### Control of volume per atom in MnCo (CsCl type) by strain along [001] under uniaxial stress

Problem: determine the strain along [001] under uniaxial stress that gives MnCo (CsCl type) a volume per atom of 11.34 Å³ ± 0.01 Å³. Method: PBEsol, as run in GPAW. Runs can be carried out at 0, +1.5, +3 and +4.5 %, and at no other setting.

We begin at 0 %, which yields 11.17 Å³. The value so far is too low. Since stretching a crystal usually gives it more volume, the next setting is +1.5 %, which gives 11.23 Å³. A linear estimate gives about +4.2 %. The next run uses the nearest available setting, +4.5 %, and yields 11.34 Å³. This meets the target of 11.34 Å³ within the tolerance. The search is complete.